This search looks for the uniaxial strain along z at which the energy above the undeformed crystal of CdGa2Te4 (I-4) hits 1.1 meV/atom to within 0.2 meV/atom, using PBEsol as implemented in the unnamed code. Runs are possible only at -3, -2.25, -1.5 and -0.75 %.

Our first setting is -0.75 %. It gives 0.3 meV/atom.

The current result is too low. It helps to recall that the energy rises as the crystal is deformed further. Following that, we moved to -1.5 %, with a result of 1.1 meV/atom. That is close enough to 1.1 meV/atom to count, so the search ends after two runs.